**Selecting among crystals of space group Imma by their Debye temperature**

The question here is which of 10 crystals of space group Imma has a Debye temperature of 280 K to within 10 K. We calculate the Debye temperature candidate by candidate with PET-MAD-S 1.6+D3(BJ), using UPET.

For guidance we list the known mean atomic mass of each candidate:

```
candidate,mean atomic mass (u)
LiWAsO6,40
HfSnS4,71
ZnCdSiS4,48
ZnCdGeS4,54
LiBiI4,121
Si2SnN4,33
LiBiTeO6,49
LiWBiO6,55
LiMoBiO6,45
ZrHfSi2S2,65
```

Earlier work on crystals of space group Imma shows that their mean atomic mass and Debye temperature mostly move in opposite directions: a higher mean atomic mass tends to mean a lower Debye temperature. This informs our choice.

Calculating LiMoBiO6 first, we find a Debye temperature of 488 K. The value lies above the target, so we move to HfSnS4, whose higher mean atomic mass of 71 u should help. It gives 275 K. That result lies within the tolerance, which makes this crystal the one sought. The search took two runs in total.